This section seeks the biaxial strain in the (0001) plane that brings the volume per atom of ZnCdHg2Te2S2 (P3m1) to 27.2 Å³, within 0.1 Å³. The calculations are done with Stillinger-Weber in LAMMPS 22 Jul 2025. Only the settings -2, -1, 0, +1 and +2 % were available for the runs.

At 0 %, the first run yields 27.8 Å³. It is known that stretching a crystal usually gives it more volume. With the present value too high, the next run therefore uses -1 %, which yields 27.5 Å³.

The last two runs, joined by a straight line, place the target at about -2.0 %. At -2 %, the nearest setting to that, the result is 27.2 Å³. Since this result is close enough to the target of 27.2 Å³, the search ends.